Which biaxial strain in the (0001) plane gives GeSnSe3S (P3m1) a mean nearest-neighbour distance of 2.5881 Å? A deviation of up to 0.0010 Å is accepted. The mean nearest-neighbour distance is calculated with PET-OMat-S+D3(BJ) in UPET 0.3.1. Runs are possible only at -2.4, -1.6, -0.8 and 0 %.

The first setting tried is 0 %. It yields 2.6144 Å. The value so far is too high. Since stretching a crystal usually moves its atoms apart, the next setting is −0.8 %. It gives 2.6060 Å. A straight line through the last two runs reaches the target near −2.50 %. The nearest available setting is −2.4 %, which gives 2.5882 Å. Close enough to the target of 2.5881 Å. The search ends after three runs.